## Finding the biaxial strain in the (001) plane for a target band gap in Ba2TiSi2O8 (P4bm)

We look for the biaxial strain in the (001) plane at which Ba2TiSi2O8 (P4bm) has a band gap of 4.253 eV. A deviation of up to 0.030 eV is accepted. The calculations use r2SCAN in VASP. The only settings that can be computed are 0, +1.5, +3 and +4.5 %.

The search starts at 0 %. The result is 4.420 eV. With the starting setting at the edge of what is available and its result above the target, the search can only proceed in one direction. It moves to +3 %, where the calculation returns 4.019 eV.

A straight line through the last two runs reaches the target at about +1.2 %. The nearest available setting is +1.5 %. It gives 4.272 eV. That meets the target of 4.253 eV. No further runs are needed.